### Adjusting pressure to reach a set mean nearest-neighbour distance for PdTe (NiAs type)

Calculations with rev-vdW-DF2 in CP2K serve to determine the pressure at which PdTe (NiAs type) reaches a mean nearest-neighbour distance of 2.8092 Å, within 0.0010 Å. Calculations can be carried out only at the following settings: 0, 1, 2 and 3 GPa.

The search starts at 1 GPa, which gives 2.8265 Å.

It is known that pressure usually brings the atoms closer together. With the current value too high, the search moves to 2 GPa, and the run returns 2.8181 Å.

Drawing a straight line through the last two results points to about 3.1 GPa. At 3 GPa, the nearest setting available, the result is 2.8098 Å.

That result lies within the tolerance, so the search stops here after three runs.